To find the biaxial strain in the (001) plane that brings the minimum direct gap of GaInO3 (C2/m) to 1.458 eV within 0.020 eV, runs with LDA in CP2K 2026.2 are made at several settings. The structures used here had been relaxed beforehand with PBEsol. Runs could be performed at -1.6, -0.8, 0, +0.8 and +1.6 % and at no other settings.

At 0 %, the first run yields 1.526 eV.
With the result too high and no direction yet known, a second run is made at -1.6 %, giving 1.730 eV.
The last two runs, joined by a straight line, point to about +0.53 %. The closest available setting, +0.8 %, gives 1.414 eV.
No setting met the target. The neighbouring settings 0 % and +0.8 % bracket the target of 1.458 eV, but neither result falls within the tolerance. The closer of the two is +0.8 %, with 1.414 eV, and a straight line between the two results reaches the target at about +0.49 %.